# Which share of Ir replaced by Pt gives NiIr4 (R-3m) the lattice parameter a we want?

I want the lattice parameter a of NiIr4 (R-3m) to come to 4.657 Å, within 0.004 Å, and I search for the share of Ir replaced by Pt that achieves this with PBEsol calculations in the unnamed code. You can choose among 0, 37.5, 50, 87.5 and 100 %, since these are the settings at which runs can be done.

Starting at 50 %, I obtain 4.698 Å. Too high, but from one point I do not know which way to move. A second run at 100 % gives 4.734 Å. The result moved the wrong way, so I turn around and run at 37.5 %. I get 4.688 Å. The direction is right but the step was not large enough. I continue to 0 % and obtain 4.655 Å. This meets the target of 4.657 Å within the tolerance, and the search stops. By interpolation between runs, the setting for exactly 4.657 Å is about 2.3 %.